We search 13 crystals of two elements for one with a longitudinal speed of sound of 3.9 km/s within 0.2 km/s, calculating the longitudinal speed of sound with SevenNet-l3i5 in SevenNet for one candidate at a time.

We collect the mean nearest-neighbour distance of the candidates, taken from earlier calculations, in the following table.

| candidate | structure | mean nearest-neighbour distance (Å) |
|---|---|---|
| Ag3W | I4/mmm | 2.89 |
| InN | wurtzite | 2.19 |
| PbSe | rock salt | 3.11 |
| CoF2 | P4_2/mnm | 2.05 |
| InP | rock salt | 2.77 |
| Co2O3 | R-3c | 1.93 |
| Sr5Ca3 | I4/mmm | 4.12 |
| Ti3Ni2 | P-3m1 | 2.54 |
| Si7Ge | Pmm2 | 2.38 |
| Th5Sb3 | P6_3/mcm | 3.18 |
| ZnO | zinc blende | 2.00 |
| FePt3 | Cu3Au type | 2.76 |
| NiIr3 | Cu3Au type | 2.68 |

For crystals of two elements, earlier results link a larger mean nearest-neighbour distance to a lower longitudinal speed of sound in most cases, which directs the search.

We start with Si7Ge, whose longitudinal speed of sound comes out at 7.5 km/s. The value exceeds the target, and we choose Th5Sb3, whose mean nearest-neighbour distance is larger at 3.18 Å. It gives 3.1 km/s. A linear estimate from the last two points suggests a mean nearest-neighbour distance near 3.03 Å. The closest remaining candidate is PbSe, at 3.11 Å, giving 3.1 km/s. This is too low, so we turn to a crystal with a smaller mean nearest-neighbour distance: Ag3W, with 2.89 Å, gives 3.9 km/s. The result identifies this crystal as the one sought.